## Finding the biaxial strain in the (010) plane that gives Si2Ge3SnN8 (Pm) the wanted minimum direct gap

The question was at which biaxial strain in the (010) plane the minimum direct gap of Si2Ge3SnN8 (Pm) reached 1.84 eV, within 0.02 eV. I answered it with calculations using PBE in CP2K. Only the settings -0.5, 0, +0.5 and +1 % were available for runs, so I could not check anything in between.

The first run, at 0 %, gave 2.07 eV.

The value was above the target, but a single run gave no direction, so I tried -0.5 % as well. That gave 2.17 eV.

Drawing a straight line through the last two results put the target at roughly +1.15 %, so I ran the closest available setting, +1 %. It gave 1.85 eV.

With that run inside the tolerance, the search was complete after three runs.